Exercise: at which biaxial strain in the (0001) plane does the density of K2SnBiAsS6 (P3) reach 3.600 g/cm³, within 0.008 g/cm³? We answer this with calculations using PET-OMat-S in UPET. The runs can be done at 0, +1, +2 and +3 %. No other settings are possible.

Start with +3 %. The calculation returns 3.488 g/cm³.

We have a value that is too low. It is known that stretching a crystal usually lowers its density. This points to +1 % as the next setting. That run gives 3.600 g/cm³.

That is within the tolerance, and no further run is needed.